Aim: to find which of 12 crystals of space group C2/m has a band gap of 1.03 eV, within 0.10 eV. The band gap is calculated with r2SCAN in the unnamed code, one candidate at a time.

For each candidate, the mean nearest-neighbour distance is already available from previous calculations, as follows.

| candidate | mean nearest-neighbour distance (Å) |
|---|---|
| Mg2Nb2O7 | 1.887 |
| AgInTe2 | 2.992 |
| HfTiO4 | 1.964 |
| Ca3ZrHf2N6 | 2.298 |
| Y3Sc2AlN6 | 2.232 |
| NaCu7O4 | 1.857 |
| Mn2As2O7 | 1.762 |
| YAlN2 | 2.029 |
| Zr2Cr2ReW | 2.729 |
| Ti2AlN3 | 2.032 |
| Cs2CuAuO2 | 2.254 |
| V2Mn2O7 | 1.789 |

Earlier results for crystals of space group C2/m show that those with a larger mean nearest-neighbour distance mostly have a smaller band gap. This guides the choice of candidates.

Candidate 1: Y3Sc2AlN6. Result: 0.69 eV. This is too low, so a crystal with a smaller mean nearest-neighbour distance is taken next: Ti2AlN3, with 2.032 Å. It gives 0.00 eV. Ti2AlN3 does not follow the working rule: its result lies further from the target. The mean nearest-neighbour distance cannot be the whole story, so the search proceeds. Since the value lies below the target, Mn2As2O7 is chosen for its smaller mean nearest-neighbour distance of 1.762 Å. Its result is 1.12 eV. This crystal is therefore the one sought, and no further candidates are examined.